### Finding the biaxial strain in the (010) plane that gives SnSiO4 (P2_1) a wanted volume per atom

For SnSiO4 (P2_1), we look for the biaxial strain in the (010) plane that brings the volume per atom to 14.57 Å³, within 0.02 Å³. Each setting is calculated with PET-MAD-S 1.6, using UPET 0.3.1. Possible runs are restricted to the settings -1.5, -1, -0.5 and 0 %.

Starting at -1.5 %, the value comes out as 14.18 Å³. So far the result is too low. From physics we know that stretching a crystal usually gives it more volume. Following that, the next run is at -1 %, which gives 14.31 Å³.

A straight line through the last two runs reaches the target at about 0.00 %. The nearest available setting is 0 %, which gives 14.57 Å³. The result falls within the tolerance. No further runs are needed.